The runs below seek the share of Ga replaced by Al at which Ga5Sb4As (Cm) has a mean nearest-neighbour distance of 2.5789 Å, within 0.0007 Å. All of them were carried out with PET-OMAD-S in UPET. Because runs are possible only at 0, 20, 60, 80 and 100 %, any setting outside this list lies beyond what the data set can address.

The first run, at 0 %, gives 2.5725 Å. The search began at one end of the settings, where the result turned out too low. Only one direction was left open after that, and the following run, at 20 %, gave 2.5757 Å. The last step went in the right direction but not far enough, so the next run is made further on, at 60 %, and gives 2.5790 Å. As this lies within the tolerance of the target, the search ended at this point.